The task was to find the biaxial strain in the (0001) plane at which the density of MgCdSiGeO6 (R3) reached 5.28 g/cm³, within 0.01 g/cm³. This was determined with PBE calculations in VASP 6.6.1. The available runs covered 0, +0.75, +1.5 and +2.25 %, and nothing in between or beyond.

The starting point was +2.25 %. The result was 5.17 g/cm³. Because stretching a crystal usually lowers its density, and because the value so far was too low, the search continued with +1.5 %. This run gave 5.22 g/cm³. By linear estimate from the two latest runs, the target lay near +0.60 %. The next run used +0.75 % and gave 5.28 g/cm³. This satisfied the target value, 5.28 g/cm³, within the tolerance. The search was stopped after three runs.

All runs from the steps above were collected in the table below, earliest first.

```
strain (%),density (g/cm³)
2.25,5.17
1.5,5.22
0.75,5.28
```